Which of 11 crystals that contain hafnium had a mean nearest-neighbour distance of 2.1706 Å, within 0.0200 Å? We calculated one candidate after another with PBE in VASP 6.6.1.

Each candidate's mean atomic mass, known beforehand, is listed here.

```
candidate            mean atomic mass (u)
HfTiW2O8 (Pmma)                      60.2
HfTiCd2O6 (R3)                       54.7
Hf3Nb3Al2C4 (P-3m1)                  76.3
Hf3Pb3N8 (Imm2)                      90.7
Zr2HfTiO8 (P-42m)                    44.7
HfBe5 (P6/mmm)                       37.3
ZrHfN2 (P-6m2)                       74.4
ZrHfSe4 (I-4m2)                      97.6
Hf3TiO8 (P4/mmm)                     59.3
SrEuHfSnO6 (F-43m)                   63.3
ZrHfNi6 (P-6m2)                      77.7
```

For crystals that contain hafnium, a higher mean atomic mass had mostly come with a larger mean nearest-neighbour distance in earlier results, so the search followed that trend.

The mean nearest-neighbour distance of Zr2HfTiO8, the first candidate, was 2.0053 Å.

The result was below the target, so Hf3TiO8 came next, at a higher mean atomic mass of 59.3 u. It gave 2.1673 Å.

It met the target of 2.1706 Å, so no further crystals were examined.